### Finding the pressure that gives Ba2SrTi3O9 (Cmmm) a target lattice parameter a

Goal of this workflow: a lattice parameter a of 5.540 Å (within 0.008 Å) for Ba2SrTi3O9 (Cmmm), reached by adjusting the pressure. Each run is a PBEsol calculation in Quantum ESPRESSO. You can choose from 0, 5, 10 and 20 GPa. Other settings cannot be run.

The first run, at 10 GPa, gives 5.500 Å. We know that pressure usually shortens the lattice parameters. With the current value too low, the workflow steps to 0 GPa and obtains 5.591 Å.

A straight line through the last two runs reaches the target at about 5.6 GPa. The nearest available setting is 5 GPa, which gives 5.543 Å. Since the value is within the tolerance, the workflow stops at this point.